TiNbW2Si4 (Pmm2): mean nearest-neighbour distance against strain along [010] under uniaxial stress

The task is to determine the strain along [010] under uniaxial stress that brings the mean nearest-neighbour distance of TiNbW2Si4 (Pmm2) to 2.6016 Å, allowing a deviation of 0.0010 Å. Each run is a rev-vdW-DF2 calculation in CP2K 2026.2. Consider only -1, 0, +1 and +2 %, since runs at any other setting are not possible here.

A first calculation at +2 % gives 2.6147 Å. With the value too high, the next setting is chosen on the side indicated by the fact that stretching a crystal usually moves its atoms apart. This is +1 %, and the result is 2.6073 Å. From the last two runs, a linear estimate gives +0.2 %. The run at the nearest setting, 0 %, yields 2.6009 Å. Since this agrees with the target 2.6016 Å within the tolerance, the search stops here.